Density of ScZnAlC2 (P-4m2) as a function of pressure

Calculations with GPAW at the PBEsol level are used to find the pressure at which ScZnAlC2 (P-4m2) has a density of 4.125 g/cm³ ± 0.009 g/cm³. Runs exist for 0, 1.5, 3, 4.5 and 6 GPa only. Other settings are not covered.

A first calculation at 0 GPa gives 4.072 g/cm³. The current value is too low. Since pressure raises the density, the next setting is 1.5 GPa, which gives 4.120 g/cm³. This is within the tolerance, and the search ends.